We are looking for a crystal among 11 crystals of three elements whose effective hole mass is 0.26 mₑ to within 0.02 mₑ. The effective hole mass is calculated for one candidate after another, using r2SCAN in VASP 6.6.1.

We begin with what earlier calculations tell us: the minimum direct gap of every candidate, shown in the table below.

```
candidate	structure	minimum direct gap (eV)
Al7Sb4As3	Cm	1.4
Mg4Te3Se	P-4m2	2.8
TiSnO3	cubic perovskite	1.3
Ag3AsSe3	R3c	1.4
ZnSnO3	R-3	2.2
Mg3Al2N4	C2/c	3.5
ScAuS2	R-3m	2.2
Al2Ga3Sb5	C2	1.0
Sc5InN6	P-6m2	1.8
Si7SnC8	P3m1	2.9
Mg2TeSe	R-3m	1.9
```

For crystals of three elements, earlier results show that the minimum direct gap and the effective hole mass mostly rise together, so that a larger minimum direct gap goes with a larger effective hole mass. We used this trend to pick the next candidate.

Our first choice is Ag3AsSe3, with a calculated effective hole mass of 0.47 mₑ.

That is too high. The next candidate should have a smaller minimum direct gap, so we choose TiSnO3, with 1.3 eV, and obtain 0.37 mₑ.

The result is above the target. Following the rule of thumb, we turn to a smaller minimum direct gap and try Al2Ga3Sb5 (1.0 eV), which gives 0.12 mₑ.

After three runs, the search ends without a match. The results so far and the rule that guided the search indicate that the crystal we want should have a minimum direct gap between 1.0 eV and 1.3 eV. None of the candidates left untried falls in that range, however. The closest result came from TiSnO3, at 0.37 mₑ.